Using GPAW with HSE06@PBE, we calculate the band gap of 9 crystals that contain aluminium one at a time, until one reaches 1.1 eV within 0.1 eV. The crystal structures used here had been relaxed beforehand with PBEsol.

We already know the mean atomic mass of each crystal, and the table gives these values.

```
candidate           mean atomic mass (u)
CsAlMo2O8 (P-3m1)                     40
Al2GaInO6 (P-3m1)                     33
Al2In3BN6 (P31m)                      41
BaZrAl2O6 (R32)                       38
Ga3AlN4 (Amm2)                        37
GaAl3N4 (P-4m2)                       26
Y2AlGaN4 (Cm)                         41
AlGa3SbAsP2 (Aem2)                    62
Al2Ga2AsP3 (Fmm2)                     45
```

For crystals that contain aluminium, earlier results suggest a simple trend: the mean atomic mass and the band gap tend to move in opposite directions, so a higher mean atomic mass mostly means a smaller band gap. We let this trend guide the search. The calculation for Al2GaInO6 comes first and gives 4.4 eV. We are above the target, and a crystal with a higher mean atomic mass comes next: Al2Ga2AsP3, at 45 u. Its result is 2.1 eV. That lies above the target, so we look for a higher mean atomic mass. The choice is AlGa3SbAsP2, whose mean atomic mass is 62 u, and the result is 1.1 eV. This is close enough to the target, so we have found the crystal in question.